### Which pressure gives TiH2 (I4/mmm) the density of states near the Fermi level we want?

We want to know at which pressure the density of states near the Fermi level of TiH2 (I4/mmm) comes to 0.292 states/eV per atom, allowing 0.005 states/eV per atom either way. AM05 calculations in Elk will tell us. All calculations start from structures relaxed beforehand with PBEsol. You can only run the calculation at the following settings: 0, 3, 6, 9 and 12 GPa.

At 3 GPa, the first calculation gives 0.354 states/eV per atom. The value lies above the target, and one run alone does not show the direction. So we also calculate at 6 GPa and get 0.331 states/eV per atom. A linear estimate based on the last two runs points to about 11.1 GPa. We take the nearest available setting, 12 GPa, which gives 0.291 states/eV per atom. That is close enough to the target of 0.292 states/eV per atom, and we stop after three runs.